# Share of Zr replaced by Ti needed to reach a target density of states near the Fermi level in ZrH2 (I4/mmm)

We look for the share of Zr replaced by Ti at which the density of states near the Fermi level of ZrH2 (I4/mmm) equals 0.230 states/eV per atom, allowing a tolerance of 0.008 states/eV per atom. The answer comes from calculations with PBEsol in VASP 6.6.1. The runs were limited to 0, 25, 50, 75 and 100 %, and any answer has to be chosen from among these settings.

A first calculation at 75 % yields 0.369 states/eV per atom.

Too high so far. A second point is needed to see the direction, and the run at 100 % gives 0.388 states/eV per atom.

Since the last step led away from the target, we try the other side, at 25 %, where the value is 0.288 states/eV per atom.

Since the last step helped but fell short, we move further, to 0 %, where the value is 0.229 states/eV per atom.

That result is close enough to the target of 0.230 states/eV per atom, and no further runs are needed.

Between the calculated points, an interpolation places exactly 0.230 states/eV per atom at roughly 0.4 %.